**Screening films with (110) faces for a given band gap**

Which of 10 films with (110) faces has a band gap of 1.680 eV, within 0.200 eV? To answer this, candidates are calculated one after another using r2SCAN in VASP. Earlier calculations give the following values of mean nearest-neighbour distance for the candidates.

| candidate | crystal structure | film | mean nearest-neighbour distance (Å) |
|---|---|---|---|
| AuW(110) | CsCl type | 18.1 Å | 2.7489 |
| SiO2(110) | C222_1 | 4.4 Å | 1.6231 |
| In2Au(110) | antifluorite | 9.2 Å | 2.8377 |
| AlP(110) | zinc blende | 11.6 Å | 2.3385 |
| SiGeO4(110) | I4_1md | 6.5 Å | 1.7573 |
| GaSb(110) | zinc blende | 8.8 Å | 2.6432 |
| Ta3Ru(110) | P4/mmm | 4.5 Å | 2.5956 |
| TiNbC2(110) | P4/mmm | 4.4 Å | 2.1296 |
| BeSe(110) | zinc blende | 7.3 Å | 2.1759 |
| ZrO2(110) | I4_1/amd | 5.7 Å | 1.9686 |

Earlier results for films with (110) faces show that those with a larger mean nearest-neighbour distance mostly have a smaller band gap, and this guides the choice of candidates. The search starts with BeSe(110), which gives 3.150 eV. Since the result is above the target, AlP(110) is chosen next for its larger mean nearest-neighbour distance of 2.3385 Å. Its result is 1.623 eV. That matches the target of 1.680 eV to within tolerance, so this crystal is the one sought, found after two runs.